**Selection from crystals of space group Pm-3m on the basis of bulk modulus**

We require a crystal, from 12 crystals of space group Pm-3m, whose bulk modulus is 280.4 GPa (tolerance 10.0 GPa). Each candidate is calculated in turn with VASP at the r2SCAN level.

The volume per atom of each candidate is known from earlier calculations and is listed below.

| candidate | volume per atom (Å³) |
|---|---|
| Ca3SiO | 20.9 |
| Li4I3Br | 25.4 |
| ZrHf3N4 | 11.6 |
| K4I3Cl | 41.8 |
| Ca3GeO | 21.0 |
| Te | 32.5 |
| Ca3SnO | 22.5 |
| Ca3PbO | 22.9 |
| Sc3GaO | 16.4 |
| TaMo3C4 | 10.6 |
| NiIr3Si8 | 14.7 |
| Ti4C3N | 10.0 |

Earlier results for crystals of space group Pm-3m show that those with a larger volume per atom mostly have a lower bulk modulus. This guides the choice of candidates.

The first candidate is TaMo3C4, with a bulk modulus of 346.4 GPa. Since the value is too high, the search moves to a larger volume per atom and takes Sc3GaO (16.4 Å³), which yields 112.7 GPa. From the last two results, a linear estimate puts the target at a volume per atom of roughly 12.2 Å³. Among those left, ZrHf3N4 is nearest with 11.6 Å³. It yielded 284.8 GPa. This crystal meets the requirement, and no further candidates need checking.